The task is to find the biaxial strain in the (0001) plane at which NbTe2 (CdI2 type) has a volume per atom of 25.075 Å³, within 0.090 Å³. I use PBE+D3(BJ) calculations in the unnamed plane-wave code for it. Keep in mind that the setup allows -3, -1.5, 0, +1.5 and +3 % and nothing else.

Starting at -3 %, I get a value of 24.346 Å³. So far the value comes out too low. I choose 0 % next because stretching a crystal usually gives it more volume, and it gives 25.106 Å³. This lies within the tolerance, so I stop the search. By interpolation between the runs, the value would be exactly 25.075 Å³ at about -0.12 %.